The strain normal to the plane of TiMoTe4 (P2_1/m) is to be brought to -1.69 %, within 0.20 %. The required biaxial strain in the (001) plane is found by runs with LDA, done in SIESTA. Calculations can be carried out at -3, -1.5, +1.5 and +3 %, and at no other settings.

A first run at -3 % gives 3.70 %. The present value is too high. The side to search is set by a known relation: a crystal that is stretched in a plane usually gets thinner across it. Accordingly -1.5 % is used. It yields 1.59 %. A straight line through the last two results points to about +0.8 %. The closest available setting, +1.5 %, gives -1.23 %. The direction was right, but the step was too short. The next run is made at +3 %. The result is -2.34 %. Between +1.5 % and +3 %, no further settings are available. The target of -1.69 % falls between their results, but neither is within the tolerance. The closer value, -1.23 %, is given by +1.5 %. By a straight line between the two results, the target would be reached at about +2.1 %.